Out of 16 crystals of space group R3m, we look for one with a longitudinal speed of sound of 7.220 km/s, within 0.200 km/s, and compute the longitudinal speed of sound one candidate at a time with PET-MAD-S 1.6 in UPET 0.3.1.

The mean atomic mass is known for each crystal, and we list it below:

```
candidate   mean atomic mass (u)
ZnHgSeS                     94.3
Ga3In2P5                    59.4
ZrTi2Nb2N5                  44.3
NbMoSiC                     57.2
Cd5TeS4                     81.8
CoPtSeO                     87.2
Al4Sb3As                    68.5
AlB6P7                      22.0
Y2ClF                       58.1
In5Sb3As2                  108.9
ZnAlAsS                     49.8
Ga3InSb2N2                  74.4
Hf4SeS7                     84.8
MgPbSeS                     85.6
TiMoCN                      42.5
TiNbGeC                     56.4
```

We lean on a trend from earlier results. In crystals of space group R3m, the ones with a higher mean atomic mass mostly show a lower longitudinal speed of sound, and that tells us where to look.

1. We begin with CoPtSeO and get 4.941 km/s.
2. That lands too low. We choose Ga3In2P5, which has a lower mean atomic mass of 59.4 u, and get 5.361 km/s.
3. That is too low, so we pick a crystal with a lower mean atomic mass: TiMoCN, at 42.5 u, which gives 7.985 km/s.
4. A straight line through the last two results aims at a mean atomic mass near 47.4 u. So we run ZnAlAsS, whose mean atomic mass of 49.8 u is the closest left, and get 5.521 km/s.
5. A straight line through the last two results puts the target at a mean atomic mass of about 44.8 u. Of the crystals left, ZrTi2Nb2N5 comes nearest, at 44.3 u, and gives 7.349 km/s.

Here we find it: this is the crystal we are after.